# Searching crystals that contain gallium for a given volume per atom

Using PBE in VASP, we go through 13 crystals that contain gallium one at a time, looking for a volume per atom of 11.103 Å³ within 0.600 Å³.

The table below gives the mean atomic mass of each candidate, which is known beforehand.

| candidate | structure | mean atomic mass (u) |
|---|---|---|
| AlGa5In2As8 | Cm | 75.29 |
| ScGaGe | P6_3/mmc | 62.44 |
| Ca2LiGaO4 | P4/mmm | 27.60 |
| GaAl3N4 | I-42m | 25.84 |
| Al3Ga2P5 | I-4m2 | 37.53 |
| Ga3Sb2As | P3m1 | 87.94 |
| Sc2GaInN4 | I-4m2 | 41.31 |
| AlGaIn2Cd2O8 | C2/m | 48.51 |
| Ga2In3As5 | I-4m2 | 85.85 |
| Ga4In4As5N3 | P3m1 | 72.18 |
| SmMn4Ga2Ni6 | P4/nmm | 66.29 |
| GaIn3O6 | Cm | 51.02 |
| Al2GaAsP2 | Imm2 | 43.43 |

Earlier results give a guide for crystals that contain gallium: when the mean atomic mass is higher, the volume per atom is mostly larger as well. The first candidate, ScGaGe, comes out at 18.373 Å³. Above the target, so we choose Al3Ga2P5, whose mean atomic mass of 37.53 u is lower, and obtain 20.865 Å³. This goes against the rule of thumb: Al3Ga2P5 takes us further from the target. The mean atomic mass is only part of the story, so we keep looking. Since the result is above the target, we pick GaAl3N4, with a lower mean atomic mass of 25.84 u. Result: 10.921 Å³. That is within the tolerance, so the search is over.